This section records a search among 12 crystals that contain aluminium for one with a bulk modulus of 145.36 GPa, with a tolerance of 4.00 GPa. Candidates are calculated one after another with PET-OMat-S using UPET. For each candidate, the formation energy is already known from previous calculations and is tabulated below.

| candidate | structure | formation energy (eV/atom) |
|---|---|---|
| Al3In2Sb3As2 | Cm | -0.2076 |
| Al3Ni3Ru2 | Pmm2 | -0.4050 |
| Al2Ga2Sb3As | R3m | -0.1930 |
| TaAl2Ag | I4/mmm | 0.1212 |
| BaAlAg2 | R-3m | -0.2624 |
| AlGaIn2Sb3As | Cm | -0.1616 |
| Sc2AlInN4 | P3m1 | -1.1392 |
| Al4AuPd | Cccm | -0.3919 |
| AlIn2SbAs2 | Imm2 | -0.2175 |
| Sc2AlN3 | Cmc2_1 | -1.6449 |
| Ti2AlCu | I4/mmm | -0.2421 |
| AlGaIn2Sb2As2 | Pm | -0.1837 |

Among crystals that contain aluminium, a higher formation energy has mostly gone with a lower bulk modulus in earlier results, and the choice of candidates is guided by this.

The first calculation, for BaAlAg2, yields 40.33 GPa.

This is too low, so the next candidate has a lower formation energy: Sc2AlInN4, with -1.1392 eV/atom. It gives 140.37 GPa.

The value is too low. A crystal with a lower formation energy is taken next, Sc2AlN3 (-1.6449 eV/atom), and gives 153.57 GPa.

The search was closed after three runs without a match. On the results so far and the rule guiding the search, the crystal sought should have a formation energy between -1.6449 eV/atom and -1.1392 eV/atom, yet none of the untried candidates falls within that interval. The closest value found was that of Sc2AlInN4, at 140.37 GPa.